To find which of 11 crystals that contain nitrogen reaches an electronic permittivity of 5.7 within 0.1, candidates are calculated in turn with r2SCAN+D3(BJ) in the unnamed code. The calculations start from structures that had previously been relaxed with PBEsol. For each candidate, the band gap has been computed before. The following table lists these values.

| candidate | structure | band gap (eV) |
|---|---|---|
| Ge2SiN4 | I-42d | 3.11 |
| Ge3N4 | I-43d | 2.35 |
| Sc3InN4 | R-3m | 1.04 |
| Si5GeN8 | I-4 | 4.23 |
| Ge3N4 | P6_3/m | 2.60 |
| SiGe5N8 | I-4 | 2.74 |
| Si3N4 | Fd-3m | 4.01 |
| HfSi3Ge2N8 | Pm | 3.15 |
| Sc3Al2InN6 | Cm | 1.61 |
| Si3N4 | I-43d | 4.72 |
| Ge3N4 | Fd-3m | 2.66 |

The search is guided by a trend seen in earlier results for crystals that contain nitrogen, where a larger band gap mostly comes with a lower electronic permittivity.

We begin with HfSi3Ge2N8, for which the calculation gives 4.8.

The value is below the target. The next candidate therefore has a smaller band gap: Ge3N4 (I-43d), at 2.35 eV, gives 5.3.

Joining the last two results with a straight line points to a band gap of about 1.71 eV. Among those still untried, Sc3Al2InN6 (1.61 eV) is nearest, and its result is 7.5.

No untried candidate has a band gap between 1.61 eV and 2.35 eV, which is the range that the results and the search rule point to. The nearest value found was 5.3, for Ge3N4 (I-43d). For this reason the search is closed without a match.